The search covers 13 crystals of space group P3m1, with a target density of 5.1 g/cm³ and a tolerance of 0.1 g/cm³. Calculations are made with r2SCAN in VASP 6.6.1, one candidate at a time. For each candidate, the known mean atomic mass is given in the following table.

```
candidate	mean atomic mass (u)
Si7Ge	33.7
VBC2	21.4
GaInSbP	84.3
MgZn8CdSe10	72.5
Ru2Mo2P3C	62.4
Zn2CdHgSe2S2	83.2
CsRb2KZr2F12	41.9
Mg3Zn2CdSe6	65.8
Mg6Te2Se3S	55.8
AlIn2SbN2	67.7
HgCdSe2	117.7
Al4SbAs3	56.8
Cd3HgTeSe3	112.8
```

In choosing among the candidates, use is made of the observation that, for crystals of space group P3m1, a higher mean atomic mass mostly goes with a higher density.

Mg3Zn2CdSe6 is calculated first, giving 4.3 g/cm³.

Too low. A higher mean atomic mass is chosen next, that of Zn2CdHgSe2S2 (83.2 u), which yields 5.7 g/cm³.

A straight line through the last two points meets the target at a mean atomic mass of about 75.7 u. The nearest remaining crystal is MgZn8CdSe10 (72.5 u), which gives 5.1 g/cm³.

This crystal is therefore the one that was sought, and the search ends.